**Mean nearest-neighbour distance of Sr3ZrTi2O9 (P-3m1) as a function of shear strain between [11-20] and [0001]**

Sr3ZrTi2O9 (P-3m1): the shear strain between [11-20] and [0001] that gives a mean nearest-neighbour distance of 2.1261 Å within 0.0005 Å is sought. Each run uses rigid-ion Morse in LAMMPS. Runs are possible only at 0, +0.75, +1.5 and +2.25 %.

Run 1: +0.75 %, result 2.1292 Å.

The value is above target. To find the direction, a second run at +2.25 % gives 2.1228 Å.

A straight line through the last two runs reaches the target near +1.48 %. Nearest available setting +1.5 % gives 2.1259 Å.

That meets the target of 2.1261 Å within tolerance. Search closed after three runs.